The aim is to identify, among 11 crystals of space group P4/nmm, one with a band gap of 3.52 eV within 0.10 eV, and to this end the candidates are calculated one at a time with PBE+D3(BJ) in VASP.

The table below gives the formation energy of the candidates, taken from earlier calculations.

```
candidate  formation energy (eV/atom)
BaBiS2F                        -1.890
CuBr                           -0.323
CaSnF4                         -3.042
NaAlSi                         -0.106
InP                             0.130
SiSnTe                          0.115
InSb                            0.016
SbIF4                          -1.575
CdSnO2                         -1.051
LaBiS2O                        -1.885
LaIO                           -3.019
```

Earlier results for crystals of space group P4/nmm show that those with a higher formation energy mostly have a smaller band gap, and this trend guides the choice of candidates.

1. The search begins with InSb, whose band gap comes out as 0.00 eV.
2. This falls short of the target, and the search therefore turns to a crystal with a lower formation energy, namely LaIO (-3.019 eV/atom). Its result is 3.20 eV.
3. With the value too low, the next choice is CaSnF4, which has a lower formation energy of -3.042 eV/atom and gives 3.48 eV.

It follows that this is the crystal being looked for, found after three runs.